# Search among crystals that contain arsenic for a given minimum direct gap

Target: minimum direct gap of 2.2 eV, within 0.1 eV, among 13 crystals that contain arsenic. Method HSE06, program unnamed, one candidate per run. Relaxation of the structures had been done with r2SCAN in advance.

Candidates and their mean atomic masses, known in advance:

```
candidate             mean atomic mass (u)
B3SbAsP (P3m1)                        43.3
Al3Ga2As5 (R3m)                       59.5
Al3SbAsP (P3m1)                       51.4
Ga5SbAs3P (R3m)                       72.6
Al3In2As2P3 (R3m)                     55.3
CdSiAs2 (I-42d)                       72.6
Ga2B3As5 (R3m)                        54.6
MgPbAsP (I2_12_12_1)                  84.4
GaIn4As2P3 (Imm2)                     77.2
AlGa3InAs5 (R3m)                      72.6
Al3GaInAs5 (R3m)                      64.0
AuSnAs (C2)                          130.2
SrBiAsO6 (P312)                       51.9
```

The selection was guided by earlier results for crystals that contain arsenic, according to which those with a higher mean atomic mass mostly have a smaller minimum direct gap. First run, Al3Ga2As5: minimum direct gap 1.9 eV. Too low. Next is Al3SbAsP, whose mean atomic mass is lower (51.4 u). Result: 1.4 eV. Departure from the rule of thumb at Al3SbAsP: the result moved away from the target. More than the mean atomic mass is involved. The search is continued. To raise the value, B3SbAsP is calculated (mean atomic mass 43.3 u, lower): 2.2 eV. This result meets the target of 2.2 eV, so the crystal sought has been found, after three runs.